We seek the share of In replaced by Al at which GaIn3P4 (P-43m) has a mean nearest-neighbour distance of 2.420 Å, to within 0.004 Å, and determine it with PBEsol calculations in VASP 6.6.1. Only a discrete set of settings can be examined here, namely 0, 33.3, 66.7 and 100 %.

We begin at 100 % and obtain 2.365 Å. The first run used a setting at one end of the available range, and its value came out too low. Only the settings on one side of it therefore remain, and the next is 66.7 %, which gives 2.392 Å. A straight line through the last two runs reaches the target at about 32 %. The nearest setting available is 33.3 %, which gives 2.418 Å. This is close enough to the target, and no further run is needed.